Search for a target mean nearest-neighbour distance among crystals that contain antimony

Using RPBE in GPAW 26.7.0, the mean nearest-neighbour distance of 13 crystals that contain antimony is calculated one candidate at a time until one lies within 0.020 Å of 2.808 Å.

The following table lists the mean atomic mass of each candidate, which is already available.

```
candidate     structure  mean atomic mass (u)
In2SbAs           P-4m2                106.58
AlGa2SbAs2         Imm2                 73.01
AlSb          rock salt                 74.37
Ga2BSbP2           P3m1                 55.66
Al2SbAs           P-4m2                 62.66
PtSb          NiAs type                158.42
AlGa2SbP2          P3m1                 58.36
GaAlSb2           P-4m2                 85.06
BSb           CsCl type                 66.28
B2SbAs            P-4m2                 54.58
Ga2SbAs            P3m1                 84.03
NaSbF4             R-3m                 36.79
GaSb        zinc blende                 95.74
```

Earlier results for crystals that contain antimony show that those with a higher mean atomic mass mostly have a larger mean nearest-neighbour distance. This trend guides the choice of candidates. For the first candidate, Ga2SbAs, the mean nearest-neighbour distance comes out as 2.578 Å. The result falls short of the target. The next candidate therefore has a higher mean atomic mass: In2SbAs (106.58 u), which gives 2.772 Å. Being below the target, this calls for a higher mean atomic mass. PtSb, at 158.42 u, gives 2.809 Å. With a result inside the tolerance, this is the crystal sought, found after three runs.